Goal: find the pressure at which the minimum direct gap of SrS (rock salt) reaches 4.399 eV, within 0.010 eV. Calculations with TASK in GPAW answer this. These calculations use structures previously relaxed with r2SCAN. The settings open to us are limited to 0, 1.5, 3 and 4.5 GPa.

First run at 0 GPa gives 4.516 eV. Since the first run was at the end of the range and already came out too high, the search can move in one direction only. 1.5 GPa gives 4.442 eV. A straight line through the last two runs reaches the target at about 2.4 GPa. The nearest available setting is 3 GPa, which gives 4.371 eV. No setting meets the target of 4.399 eV. The results of 1.5 GPa and 3 GPa, neighbouring settings, lie on either side of it, but neither is within the tolerance. Closest is 3 GPa, with 4.371 eV. A straight line between the two results reaches 4.399 eV at about 2.4 GPa.

Full run list, in order:

```json
[
  {"pressure (GPa)": 0, "minimum direct gap (eV)": 4.516},
  {"pressure (GPa)": 1.5, "minimum direct gap (eV)": 4.442},
  {"pressure (GPa)": 3, "minimum direct gap (eV)": 4.371}
]
```